Which of the 11 films that contain aluminium has an ionisation energy of 5.72 eV, within 0.10 eV? We calculate the ionisation energy of one candidate after another with rSCAN in GPAW. The calculations use crystal structures that had already been relaxed with another method, r2SCAN. Earlier calculations provide the band gap for each of the candidates, which we collect in the table below.

```
candidate       crystal structure                     film  band gap (eV)
Al3SbAs2(110)                   –  12 Å, Sb at the surface            0.7
Al3As2N(110)                    –   12 Å, N at the surface            0.2
ScAlN2(001)                     –   8 Å, Sc at the surface            0.8
AlAs(10-10)              wurtzite                   10.5 Å            1.9
AlGa3As3P(010)                 Cm                    9.9 Å            1.1
Al2PN(11-20)                 P3m1                    8.6 Å            1.5
AlN(001)                rock salt                    4.0 Å            3.5
InAlN2(001)                     –   8 Å, In at the surface            0.3
Al3As2P(110)                    –   12 Å, P at the surface            1.4
GaAlN2(001)                     –   8 Å, Ga at the surface            1.3
GaAlP2(11-20)                P3m1                    9.6 Å            2.0
```

Earlier results for films that contain aluminium show that those with a larger band gap mostly have a higher ionisation energy, and we use this to guide the choice of the next candidate.

GaAlP2(11-20) is calculated first, and its ionisation energy is 5.94 eV. The value is too high. A smaller band gap should help, so we take Al2PN(11-20), whose band gap is 1.5 eV, and obtain 5.28 eV. Taking the last two results as points on a straight line places the target at a band gap near 1.8 eV. With 1.9 eV, AlAs(10-10) is the nearest remaining candidate. It gives 5.65 eV. We have therefore found the crystal in question and can stop here.